Search for the biaxial strain in its plane that brings the ionisation energy of Bi2TeSe2 (single layer) to 5.85 eV, within 0.01 eV. The values are calculated with PBE in VASP. The set of possible settings is fixed. It consists of -2, -1, 0, +1 and +2 %.

The search begins at 0 %, with a result of 5.96 eV.
The result exceeds the target. To find the direction, a second run is made at +2 %. Result: 6.04 eV.
From the last two runs, a straight line puts the target at about -2.8 %. At -2 % the value is 5.85 eV.
The result is close enough to the target 5.85 eV. No further run is needed.